### The lattice parameter a of TiSe2 (CdI2 type) as a function of the pressure

The task is to find the pressure that brings the lattice parameter a of TiSe2 (CdI2 type) to 3.411 Å, within 0.003 Å. Each run is a calculation with LDA in VASP 6.6.1. Calculations are available only at the following settings: 0, 1, 2 and 4 GPa.

The first run, at 0 GPa, gives 3.441 Å. So far the result is too high. It is known that pressure usually shortens the lattice parameters. The search therefore moves to 2 GPa. The value there is 3.410 Å. This is within the tolerance. No further run is needed. If we interpolate between the runs, exactly 3.411 Å corresponds to about 1.94 GPa.